The strain along [110] under uniaxial stress at which the volume per atom of SnPb3Te3Se (P4/mmm) reaches 31.673 Å³, within 0.030 Å³, is sought here by calculations with PBEsol in GPAW 26.7.0. The settings considered here are restricted to -1, -0.5, 0, +0.5 and +1 %.

An initial run is made at 0 % and results in 31.381 Å³.

It is known that stretching a crystal usually gives it more volume. With the current value too low, the calculation was therefore repeated at +1 %, which yielded 31.663 Å³. The result is therefore sufficiently close to the target of 31.673 Å³, and no further runs were needed.